Strain along [010] under uniaxial stress as a means to set the minimum direct gap of Mg3Zn5Se4S4 (Pm)

The question is at which strain along [010] under uniaxial stress the minimum direct gap of Mg3Zn5Se4S4 (Pm) reaches 1.74 eV, within 0.01 eV. Calculations with PBEsol in GPAW 26.7.0 answer it. The available runs are limited to -1.5, -0.75, 0, +0.75 and +1.5 %.

The first setting is 0 %. It gives 1.79 eV. This is too high. One run does not show which way to go. So a second run is made at +0.75 %. It gives 1.81 eV. A straight line through the last two runs reaches the target at about -1.88 %. The nearest setting available is -1.5 %. It gives 1.74 eV. This is within the tolerance. The search ends here.